Candidates among crystals that contain silicon with a prescribed minimum direct gap

A crystal with a minimum direct gap of 0.8 eV, to within 0.1 eV, is to be found among 11 crystals that contain silicon. Each candidate is calculated in turn with PBEsol in Quantum ESPRESSO 7.5.

Earlier calculations provide the mean nearest-neighbour distance of every candidate. The values are shown below.

```json
[
  {"candidate": "TiSiO4", "structure": "C2/m", "mean nearest-neighbour distance (Å)": 1.8122},
  {"candidate": "K2Si2O5", "structure": "I4_1/a", "mean nearest-neighbour distance (Å)": 1.8248},
  {"candidate": "Ti2SiO6", "structure": "C2", "mean nearest-neighbour distance (Å)": 1.7060},
  {"candidate": "Mg2SiS4", "structure": "spinel", "mean nearest-neighbour distance (Å)": 2.2720},
  {"candidate": "SrSiO3", "structure": "cubic perovskite", "mean nearest-neighbour distance (Å)": 1.9779},
  {"candidate": "ZnSiP2", "structure": "P-4m2", "mean nearest-neighbour distance (Å)": 2.2886},
  {"candidate": "HfSiGe2O8", "structure": "Cmmm", "mean nearest-neighbour distance (Å)": 1.8615},
  {"candidate": "Zr2HfSiO8", "structure": "C2/m", "mean nearest-neighbour distance (Å)": 1.9148},
  {"candidate": "Si7Ge4Sn", "structure": "Cm", "mean nearest-neighbour distance (Å)": 2.3958},
  {"candidate": "NaSi2N3", "structure": "Cmc2_1", "mean nearest-neighbour distance (Å)": 1.8317},
  {"candidate": "Ti2SiPbO6", "structure": "P4/mmm", "mean nearest-neighbour distance (Å)": 2.0923}
]
```

In the earlier results for crystals that contain silicon, the minimum direct gap was mostly smaller for crystals whose mean nearest-neighbour distance is larger. This trend guided the order in which candidates were examined. TiSiO4 is calculated first. A minimum direct gap of 2.8 eV is obtained. Since the value is too high, a candidate with a larger mean nearest-neighbour distance is chosen. Mg2SiS4 (2.2720 Å) gives 1.2 eV. A straight line through the last two results puts the target at a mean nearest-neighbour distance of about 2.3869 Å. Of the remaining candidates, Si7Ge4Sn comes closest with 2.3958 Å, and it gives 0.2 eV. A straight line through the last two results puts the target at a mean nearest-neighbour distance of about 2.3215 Å. Of the remaining candidates, ZnSiP2 comes closest (2.2886 Å), and it gives 0.7 eV. The target of 0.8 eV is matched within the tolerance by this crystal, and the search was closed after four runs.